## Finding the pressure that gives Pb2TeS (P4/nmm) a prescribed density

Calculations with r2SCAN in GPAW are used to determine the pressure at which the density of Pb2TeS (P4/nmm) equals 7.98 g/cm³, within 0.03 g/cm³. The settings at which a calculation may be performed are restricted to 0, 1.5, 3 and 4.5 GPa.

The search is begun at 4.5 GPa, where 8.37 g/cm³ is found. The next setting is fixed by the observation that pressure raises the density. As the present value is too high, the run is made at 1.5 GPa. It gives 7.97 g/cm³. This value is accepted, as it lies within the tolerance of the target. Interpolation between the calculated points places exactly 7.98 g/cm³ at roughly 1.58 GPa.